# Looking among crystals of space group R3m for one with a given minimum optical phonon frequency

Out of 10 crystals of space group R3m, which one has a minimum optical phonon frequency of 107 cm⁻¹ within 2 cm⁻¹? Candidates are calculated one at a time with LDA in SIESTA to answer this. The table below gives the mean atomic mass of each candidate, which is already available.

<table>
<tr><th>candidate</th><th>mean atomic mass (u)</th></tr>
<tr><td>AuBiPI</td><td>140.96</td></tr>
<tr><td>MgGeSeC</td><td>46.98</td></tr>
<tr><td>ScZnGaO4</td><td>34.87</td></tr>
<tr><td>CuBiPI</td><td>107.60</td></tr>
<tr><td>In2AsP</td><td>83.88</td></tr>
<tr><td>InSbS3</td><td>66.55</td></tr>
<tr><td>MgSnSeC</td><td>58.50</td></tr>
<tr><td>AgBiPI</td><td>118.68</td></tr>
<tr><td>B2PN</td><td>16.65</td></tr>
<tr><td>GaInBiAs</td><td>117.11</td></tr>
</table>

Earlier results for crystals of space group R3m show that those with a higher mean atomic mass mostly have a lower minimum optical phonon frequency, which helps guide the choice of the next candidate.

1. The search begins with AuBiPI, for which the minimum optical phonon frequency is 54 cm⁻¹.
2. As the result lies below the target, the search continues with CuBiPI, where the mean atomic mass is lower at 107.60 u, and obtains 60 cm⁻¹.
3. That is too low, so the next candidate should have a mean atomic mass that is lower: InSbS3, with 66.55 u. It gives 59 cm⁻¹.
4. For InSbS3 the value went the wrong way despite the rule of thumb, which shows that the mean atomic mass alone does not decide the outcome. Even so, the search goes on. Being too low, this calls for a candidate with a mean atomic mass that is lower. MgGeSeC, at 46.98 u, gives 107 cm⁻¹.

This is the crystal we were looking for, so the search stops here.